Calculations with PBEsol in Quantum ESPRESSO are used to find, among 17 crystals that contain bromine, one whose density equals 5.17 g/cm³ within 0.10 g/cm³. One candidate is calculated at a time.

The candidates and their known mean atomic mass are as follows.

```
candidate               mean atomic mass (u)
Sr3AsBr3 (Pm-3m)                          82
La2B4BrClO8 (P1)                          35
CsRbCd2Br6 (Fm-3m)                        92
K2CuBr4 (P4/mmm)                          66
ZnHgAsBr (R3m)                           105
Na2TaBr6 (Fm-3m)                          78
NaIBr2O2 (Cmcm)                           57
Cs2AlInBr2Cl4 (I4/mmm)                    71
CsPbI2Br (Pmmm)                          135
NbCuBr2F (P2/m)                           67
Cs2IBrO6 (Cm)                             57
Mg2SbBr (P-6m2)                           63
Li5Br4F (I4/mmm)                          37
RbPbI2Br (P4/mmm)                        125
CsBr (rock salt)                         106
Mg3Br4F2 (I4/mmm)                         48
LiBr (zinc blende)                        43
```

Earlier results for crystals that contain bromine show that those with a higher mean atomic mass mostly have a higher density. This guides the choice of the next candidate. The first candidate is CsRbCd2Br6, with a density of 4.68 g/cm³. This result is too low. A crystal with a higher mean atomic mass is therefore next. This is CsBr, with a mean atomic mass of 106 u. It gives 3.81 g/cm³. For CsBr, the value departed from the target against expectation, which indicates that the mean atomic mass is not the only relevant factor. Since the result is below target, CsPbI2Br is chosen for its higher mean atomic mass of 135 u. It gives 5.11 g/cm³. The result is close enough to 5.17 g/cm³, so this is the crystal that was looked for. The search took three runs.